We searched 12 crystals that contain sodium for one with a band gap of 1.8 eV, within 0.1 eV, calculating the band gap of each candidate in turn with PBEsol in the unnamed code.

The table below gives the formation energy for each candidate, taken from calculations made earlier.

```
candidate,formation energy (eV/atom)
NaNbO3 (R3c),-2.560
NaMgGaO3 (C2/c),-1.929
NaLiTe2 (P6_3/mmc),-0.655
Na3ClF2 (C2/c),-2.349
Na2SiI5Br (I4mm),-0.837
NaAlTe2 (I-42d),-0.629
NaLuRhSb (P4_222),-0.379
NaCuSi (P6_3/mmc),0.192
NaLaSn2O6 (P4/mmm),-2.151
Na2Li (I4/mcm),0.050
NaLiTe2 (P3m1),-0.646
K4Na2MnCl8 (I4/mmm),-1.752
```

Earlier results for crystals that contain sodium showed that those with a higher formation energy mostly had a smaller band gap, and this guided the choice of candidates. The calculation for the first candidate, NaLiTe2 (P6_3/mmc), gave 0.0 eV. The value fell short of the target, so the search turned to a crystal with a lower formation energy, K4Na2MnCl8 at −1.752 eV/atom. The result was 2.4 eV. The result was above the target, and we moved to a higher formation energy with Na2SiI5Br (−0.837 eV/atom), which gave 0.2 eV. No crystal was found. The guiding rule, together with the values obtained so far, narrowed the expected formation energy to the range from −1.752 eV/atom to −0.837 eV/atom, yet no candidate left untried lay within it. The nearest value came from K4Na2MnCl8, which gave 2.4 eV.